**Finding the biaxial strain in the (001) plane that gives SiO2 (rutile) a chosen strain normal to the plane**

This section looks for the biaxial strain in the (001) plane at which SiO2 (rutile) has a strain normal to the plane of -0.5 %. A deviation of 0.1 % is allowed. The calculations use PET-OMat-S in UPET 0.3.1. Runs are possible only at the following settings: -2, -1, +1 and +2 %.

I started at +2 %. This gives -1.0 %. So far the result is too low. Since a crystal that is stretched in a plane usually gets thinner across it, the next setting should be -1 %. The run with -1 % gives 0.5 %. Following a straight line through the last two points, the target lies near +1.0 %. The next run is therefore at +1 %. It gives -0.5 %. The target is met at +1 %. The value there is -0.5 %. The whole search used three runs.